We want to find the biaxial strain in the (001) plane at which InAu9Sn2 (P2) has a density of 15.84 g/cm³, give or take 0.02 g/cm³. To find it, we run PBEsol calculations in VASP. The available settings are limited to 0, +1.2, +2.4 and +3.6 %.

The first run, at 0 %, gives 16.06 g/cm³. Our current value is too high, and stretching a crystal usually lowers its density. The search therefore moves to +1.2 %, which gives 15.96 g/cm³.

Drawing a straight line through the last two results, we expect the target near +2.6 %. We take the closest available setting, +2.4 %, and get 15.88 g/cm³. The step was in the right direction, so we keep going and run at +3.6 %. The result is 15.77 g/cm³. The target of 15.84 g/cm³ sits between the results for +2.4 % and +3.6 %, two neighbouring settings, but neither comes within the tolerance. The search therefore ends with no setting found. The closer result belongs to +2.4 % at 15.88 g/cm³, and a straight line between the two gives about +2.8 % as the point where the target would be met.